### Finding a set defect formation energy among germanium vacancies

This entry searches 11 germanium vacancies for one with a defect formation energy of 1.111 eV, within 0.100 eV. Candidates are calculated one by one with r2SCAN in the unnamed code. Known outward shift of the neighbours, taken from earlier calculations, per candidate:

\begin{tabular}{lrrr}
\hline
candidate & crystal structure & defect & mean outward shift of neighbours (Å) \\
\hline
WMoSi3Ge & Amm2 & Ge vacancy, cell of 35 atoms & -0.06 \\
W5Ge3 & P6\_3/mcm & Ge vacancy, cell of 31 atoms & -0.12 \\
Si4Ge5Sn & I-4m2 & Ge vacancy (site 1 of 3), cell of 29 atoms & -0.64 \\
TiGe2 & Fddd & Ge vacancy, cell of 35 atoms & -0.05 \\
WSiGe & Cm & Ge vacancy (next to 2 Ge, 3 Si and 5 W), cell of 35 atoms & -0.05 \\
TiVSi2Ge2 & F222 & Ge vacancy, cell of 35 atoms & -0.07 \\
ZnNi2Ge & Heusler & Ge vacancy, cell of 31 atoms & 0.06 \\
Ti2SiGe & C2/m & Ge vacancy, +2.4\% biaxial strain in the (001) plane, cell of 35 atoms & -0.07 \\
Pt2SiGe & Pmc2\_1 & Ge vacancy, cell of 31 atoms & -0.06 \\
Mg2HfGeO6 & R3 & Ge vacancy, cell of 39 atoms & 0.27 \\
Zr3Ti3SiGe2 & P-62m & Ge vacancy, cell of 26 atoms & 0.01 \\
\hline
\end{tabular}

Earlier results for germanium vacancies show that a larger outward shift of the neighbours mostly goes with a higher defect formation energy. This guides the choice. The search starts with the Ge vacancy in WMoSi3Ge. The result is 2.078 eV. Above the target. A smaller outward shift of the neighbours is needed, so the Ge vacancy in TiVSi2Ge2 comes next, with -0.07 Å. Its result is 1.170 eV. That matches 1.111 eV. Search done after two runs.